We want the strain along [001] under uniaxial stress at which AlGa5As6 (Cm) has a mean nearest-neighbour distance of 2.470 Å. A tolerance of 0.001 Å is allowed. The runs use GFN1-xTB in tblite. The setting is limited to a fixed set. It can take -0.8, 0, +0.8 and +1.6 %, and nothing in between.

We start at +0.8 %. The result is 2.475 Å. We try 0 % next, because the value is too high and stretching a crystal usually moves its atoms apart. The run gives 2.472 Å. A straight line through the last two runs reaches the target at about -0.53 %. The nearest available setting is -0.8 %. It gives 2.467 Å. The search ends without a match. The target of 2.470 Å falls between the results for -0.8 % and 0 %. These are neighbouring settings, but both miss the tolerance. We report 0 %, which gives 2.472 Å. Linear interpolation puts the target near -0.32 %.